## Tuning the work function of Ba3Sr (Fm-3m) by changing the thickness of a film with (110) faces

Here we want to know what thickness of a film with (110) faces brings the work function of Ba3Sr (Fm-3m) to 2.433 eV, within a tolerance of 0.002 eV. Each step is a calculation with PBE+D3(BJ) using GPAW. As a preparation step, all crystal structures were relaxed with PBEsol. Keep in mind that runs can only be done at the following settings: 3.4, 6.8, 10.3 and 13.7 Å.

At 13.7 Å, the first run comes out at 2.449 eV. The first run already used a setting at the end of the range, and its value came out too high. That leaves only the settings on one side of it, so the next run uses 6.8 Å. It gives 2.433 eV. Here the result matches the target of 2.433 eV within the tolerance, and the search ends.